To find the biaxial strain in the (0001) plane for which the volume per atom of Sb2Te2S (R3m) equals 28.45 Å³ within 0.02 Å³, we run a series of PBE+D3(BJ) calculations in VASP. Runs can be carried out at -0.5, 0, +0.5 and +1 % but not in between or beyond these settings.

A first calculation at −0.5 % yields 28.31 Å³.

It is well established that stretching a crystal usually gives it more volume. With the current value too low, the sensible next choice is 0 %, and it yields 28.44 Å³. This is close enough to the target of 28.45 Å³, within the tolerance, and the search ends after two runs.